**Search among films that contain tantalum for a specified work function**

A crystal with a work function of 5.05 eV, within a tolerance of 0.04 eV, is sought among 13 films that contain tantalum. Calculations are performed one crystal at a time, with PBEsol in CP2K 2026.2. The following values of mean nearest-neighbour distance were taken from earlier calculations on the candidates.

| candidate | crystal structure | film | mean nearest-neighbour distance (Å) |
|---|---|---|---|
| TaV2B3(001) | – | 9 Å, Ta at the surface | 1.998 |
| TaSi2(001) | Fddd | 13.0 Å | 2.562 |
| TaAlRu2(110) | P4/mmm | 8.7 Å | 2.590 |
| Ta2VN3(11-20) | – | 9 Å, V at the surface | 2.100 |
| TaNbRu2(110) | P4/mmm | 8.6 Å | 2.631 |
| TaNbSi4(0001) | – | 9 Å, Ta at the surface | 2.586 |
| Ta2NbC3(001) | Immm | 9.5 Å | 2.159 |
| TiTaSi2(010) | – | 8 Å, Ta at the surface | 2.618 |
| Ta2WN3(11-20) | – | 9 Å, W at the surface | 2.128 |
| TaW(010) | Cmme | 11.5 Å | 2.725 |
| TaWGe4(0001) | – | 9 Å, W at the surface | 2.593 |
| TiTaSi(001) | – | 7 Å, Ta at the surface | 2.582 |
| TaVRu2(110) | P4/mmm | 4.1 Å | 2.522 |

Among films that contain tantalum, a larger mean nearest-neighbour distance has mostly been found together with a larger work function in earlier results, and the search is guided accordingly. A first calculation for Ta2VN3(11-20) gave a work function of 4.13 eV. To bring the value up, the next pick had a larger mean nearest-neighbour distance. It was TaW(010), whose mean nearest-neighbour distance was 2.725 Å, and the result was 5.12 eV. A straight line through the last two results put the target at a mean nearest-neighbour distance of about 2.681 Å. Of the remaining candidates, TaNbRu2(110) came nearest (2.631 Å) and gave 4.86 eV. The search was ended without a match. On the basis of the results so far and the rule that guided the search, the wanted crystal is expected to have a mean nearest-neighbour distance between 2.631 Å and 2.725 Å, but none of the untried candidates falls in that range. The closest result was obtained for TaW(010), at 5.12 eV.